**Sulfur-doped crystals: looking for a chosen substitution energy**

The aim is a crystal with a substitution energy of -0.81 eV, within 0.20 eV, chosen from 13 sulfur-doped crystals. Candidates are calculated one by one with HSE06 in the unnamed plane-wave code.

The table below lists the distance to the site's neighbours of every candidate, taken from earlier calculations.

```
candidate	crystal structure	defect	mean distance to neighbours (Å)
Ti8C5	R-3m	S-doped, cell of 26 atoms	2.2593
MgTi2O5	Cmcm	S-doped, cell of 48 atoms	2.3580
BaCu4As2	R-3m	S-doped, cell of 28 atoms	2.6939
Ba2IrO4	I4/mmm	S-doped, cell of 35 atoms	2.3301
NbO	Pm-3m	S-doped, cell of 24 atoms	2.3033
Al2CuAgTe4	I-4	S-doped, cell of 32 atoms	2.4138
Ti2AlC	P6_3/mmc	S-doped, cell of 32 atoms	2.2502
In3AgP2Te2	P-4m2	S-doped, cell of 32 atoms	2.6633
Ba2MgP2	Ibam	S-doped, cell of 30 atoms	2.6192
Zr3InN2	P6_3/mmc	S-doped, cell of 36 atoms	2.4689
Cu3AsSe4	I-42m	S-doped, cell of 32 atoms	2.2925
BeSiN2	Pna2_1	S-doped, cell of 64 atoms	2.0839
Ga2In5As5P2	R3m	S-doped, cell of 42 atoms	2.6071
```

Earlier results for sulfur-doped crystals show that those with a larger distance to the site's neighbours mostly have a lower substitution energy. I use this to guide my choice.

To begin, I calculate S-doped BeSiN2 and obtain a substitution energy of 5.47 eV. The result is too high. The next candidate should have a larger distance to the site's neighbours, so I take S-doped Ba2MgP2, with 2.6192 Å, and obtain -0.80 eV. This is close enough to the target of -0.81 eV, so I stop here with this crystal after two runs.